# Screening crystals with the zinc-blende structure for a target longitudinal speed of sound

Search among 12 crystals with the zinc-blende structure for a longitudinal speed of sound of 4.6 km/s, within 0.1 km/s. Method: PBE in Quantum ESPRESSO 7.5, one candidate per run.

Known mean atomic mass for all candidates:

| candidate | mean atomic mass (u) |
|---|---|
| CdO | 64 |
| ZnSe | 72 |
| InSb | 118 |
| MgS | 28 |
| HgSe | 140 |
| YP | 60 |
| MgTe | 76 |
| ZnS | 49 |
| InBi | 162 |
| AlSb | 74 |
| CdSe | 96 |
| SiGe | 50 |

Among crystals with the zinc-blende structure, a higher mean atomic mass mostly goes with a lower longitudinal speed of sound, according to earlier results. The search uses this.

1. Candidate 1, MgS: longitudinal speed of sound 6.4 km/s.
2. A candidate with a higher mean atomic mass should bring the value down. The next one is CdSe, whose mean atomic mass is 96 u, and it gives 3.5 km/s.
3. The last two results, joined by a straight line, place the target near a mean atomic mass of 70 u. ZnSe, with 72 u, is closest of those left. Result: 4.3 km/s.
4. A straight line through the last two results puts the target at a mean atomic mass of about 63 u. Nearest among those left: CdO (64 u), giving 4.3 km/s.
5. That is too low. Next comes a crystal with a lower mean atomic mass: SiGe, at 50 u. It gives 6.3 km/s.
6. By a linear estimate from the last two results, the target lies at about 62 u in mean atomic mass. Next is YP (60 u): 4.6 km/s.

This is the crystal that was sought. The search ends.